## The maximum zone-centre phonon frequency without LO shift of crystals of space group Pmmm that contain germanium: looking for a match

Among 8 crystals of space group Pmmm that contain germanium, we are looking for one whose maximum zone-centre phonon frequency without LO shift is 356.7 cm⁻¹, to within 20.0 cm⁻¹. Each candidate is calculated in turn with PBE in VASP 6.6.1.

The table below gives the bulk modulus for each candidate, taken from earlier calculations.

<table>
<tr><th>candidate</th><th>bulk modulus (GPa)</th></tr>
<tr><td>Ta2SiGe</td><td>171.2</td></tr>
<tr><td>Si2GeSnO8</td><td>220.3</td></tr>
<tr><td>CsGeI2Cl</td><td>17.9</td></tr>
<tr><td>ZrGeO4</td><td>188.0</td></tr>
<tr><td>HfGeO4</td><td>199.0</td></tr>
<tr><td>Hf2SiGe</td><td>117.0</td></tr>
<tr><td>Zr3GeO8</td><td>192.3</td></tr>
<tr><td>SiGeSn2O8</td><td>195.4</td></tr>
</table>

Earlier results show that, for crystals of space group Pmmm that contain germanium, the maximum zone-centre phonon frequency without LO shift is mostly higher where the bulk modulus is higher. This is the rule we use to pick candidates.

Our first calculation is for ZrGeO4, with a result of 832.9 cm⁻¹. That is too high, so next we take a crystal with a lower bulk modulus: Hf2SiGe, whose bulk modulus is 117.0 GPa. It gives 304.7 cm⁻¹. We are too low, which points to a crystal with a higher bulk modulus. With 171.2 GPa, Ta2SiGe fits, and it gives 344.7 cm⁻¹. With that, this crystal meets the target of 356.7 cm⁻¹, and no further candidates need checking.